### Searching over the biaxial strain in the (001) plane for a wanted maximum atomic spin moment of CrN (I4/mmm)

Our goal is a maximum atomic spin moment of 1.86 μB for CrN (I4/mmm), within 0.01 μB, and the setting we can change is the biaxial strain in the (001) plane. We find it by running PBEsol calculations in VASP 6.6.1. To answer this, we work with a short list of settings: -4.5, -3, -1.5 and 0 %. No other settings can be used for the runs.

We begin at −3 %. This first run gives 1.97 μB. This is too high. From one run alone we cannot tell which way to move, so a second run is made at 0 %. It gives 2.13 μB. The last two runs define a straight line, and that line reaches the target near −5.1 %. The closest setting on offer is −4.5 %. It gives 1.86 μB. Because this is within the tolerance, the search is finished after three runs.